Task: find the biaxial strain in the (0001) plane that gives Cd2TeSe (P3m1) an in-plane stress of 1.8 GPa, within 0.2 GPa. The answer comes from PBE calculations done in VASP 6.6.1. The available settings are -3, -1.5, +1.5 and +3 %, and no others can be run.

The search starts at -3 %. The result is -2.2 GPa. So far the result is too low. It is known that more stretching needs more tensile stress. This points to +1.5 % as the next setting, which gives 1.0 GPa. Drawing a straight line through the last two results puts the target near +2.6 %. The next run is at +3 %, the nearest setting available, and gives 1.9 GPa. That lies within the tolerance around the target of 1.8 GPa. The search stops here.

The table below lists every run described above, in the order in which it was made.

```
strain (%)	in-plane stress (GPa)
-3	-2.2
1.5	1.0
3	1.9
```